**Search among crystals that contain nitrogen for a target bulk modulus**

This search runs through 11 crystals that contain nitrogen one at a time, calculating the bulk modulus with MACE-MPA-0 in MACE, until one gives 86.84 GPa within 7.00 GPa.

The table lists the formation energy of every candidate, taken from earlier calculations.

```
candidate	structure	formation energy (eV/atom)
GaIn2AsN2	Imm2	-0.0629
AlIn3N4	P3m1	-0.2609
NbV4N5	R-3m	-1.0156
Zr2V3N5	R-3m	-1.2640
SiGe3Sn4N8	P1	-0.0898
TaNb3N4	P-6m2	-1.1015
Ti2Cr6CN3	C2	-0.5158
GaAlN2	R-3m	-0.6161
Hf6NbVN8	P2/m	-1.6137
Ga4InN5	I-4	-0.3965
Ti2NbN3	Cmcm	-1.5060
```

Previous results on crystals that contain nitrogen indicate that the bulk modulus is mostly lower when the formation energy is higher. This trend directs the search.

1. First, GaAlN2 is calculated. Result: 221.71 GPa.
2. This is too high, so the next candidate has a higher formation energy: GaIn2AsN2, with −0.0629 eV/atom. It gives 90.87 GPa.

With this result inside the tolerance, the crystal is identified and the search is complete after two runs.